Question: which of 9 crystals that contain selenium has an effective hole mass of 0.265 mₑ, within 0.050 mₑ? The effective hole mass is calculated with r2SCAN+D4 in VASP, one candidate at a time. Earlier calculations give the following values of the band gap for the candidates.

```
candidate,band gap (eV)
Li2Se (antifluorite),3.45
InSbSe3 (R3m),0.68
Bi4SeS3Cl4 (Pm),2.13
Sb2Te2Se (R3m),0.48
Bi2SeSCl2 (Pmc2_1),2.13
Bi4Se3SCl4 (Pm),2.02
In2SeS (P-6m2),1.01
InBiSe3 (R3m),1.07
Ga2SeS (R3m),1.71
```

The selection uses a trend seen in earlier results for crystals that contain selenium: a larger band gap mostly comes with a larger effective hole mass.

Starting with Bi4Se3SCl4 gives 1.493 mₑ. The result is too high. InSbSe3, with a smaller band gap of 0.68 eV, follows and gives 0.545 mₑ. The value is above the target. The next candidate, Sb2Te2Se, has a smaller band gap (0.48 eV) and gives 0.284 mₑ. This is within the tolerance of the target, so this crystal is the one sought.